### Setting the volume per atom of Ga2HgS4 (I-4) through the choice of biaxial strain in the (001) plane

Calculations with PBEsol in VASP determine at which biaxial strain in the (001) plane the volume per atom of Ga2HgS4 (I-4) reaches 22.383 Å³ within 0.010 Å³. Runs exist for 0, +0.5, +1 and +1.5 % and for no other setting.

The calculation at 0 % comes first and gives 22.198 Å³.

Because stretching a crystal usually gives it more volume, a value that is too low calls for +1 %. This gives 22.385 Å³. This is within tolerance of the target, and the search ends.